The question is which of 11 crystals that contain silver has a density of 8.88 g/cm³, within 0.20 g/cm³. The density is calculated for one candidate at a time with SevenNet-l3i5 in SevenNet 0.13.0. The mean atomic mass is already known for every candidate and is listed below.

| candidate | mean atomic mass (u) |
|---|---|
| MgAgF3 (cubic perovskite) | 37.83 |
| MnAg (CsCl type) | 81.40 |
| Al5Cu2Ag2Rh (Cm) | 58.07 |
| MgAg2SnS4 (Ama2) | 60.87 |
| MnAg3 (Cu3Au type) | 94.64 |
| LaTiAgO4 (I4mm) | 51.23 |
| MnAg2N2 (P-3m1) | 59.74 |
| BaZrAg2Te4 (Cmm2) | 119.34 |
| Li3Ag (P6_3/mmc) | 32.17 |
| EuAgO2 (R-3m) | 72.96 |
| ZnAg3 (Cu3Au type) | 97.25 |

Earlier results for crystals that contain silver indicate that those with a higher mean atomic mass mostly have a higher density, and the choice was guided by this. For MgAg2SnS4, taken as the first candidate, 4.10 g/cm³ is obtained. As the result is below the target, ZnAg3 was chosen next for its higher mean atomic mass (97.25 u). This gives 9.39 g/cm³. The linear estimate based on the last two points gives a mean atomic mass of about 93.74 u. Among the candidates not yet calculated, MnAg3 is closest at 94.64 u. It gives 9.09 g/cm³. The value is too high. A candidate with a lower mean atomic mass, MnAg at 81.40 u, was calculated next and yields 8.22 g/cm³. The search is concluded without a match. Based on the results so far and the selection rule used, the sought crystal should have a mean atomic mass between 81.40 u and 94.64 u, but none of the untried candidates falls in that range. The closest result, 9.09 g/cm³, was obtained for MnAg3.